Calculations with PET-MAD-S 1.6 in UPET are used to find out which pressure brings the lattice parameter a of CuO (P4_2/mmc) to 2.88 Å, to within 0.01 Å. Calculations can only be carried out at the following settings: 0, 2, 4, 6 and 8 GPa.

The value at 8 GPa, the first setting tried, is 2.80 Å.
The current result is too low. From physics it is known that pressure usually shortens the lattice parameters. Following this, the next run used 4 GPa and gave 2.84 Å.
Drawing a straight line through the last two results puts the target at about 0.0 GPa. The closest available setting is 0 GPa, and there the value is 2.88 Å.
This meets the target of 2.88 Å within the tolerance, and the search ends.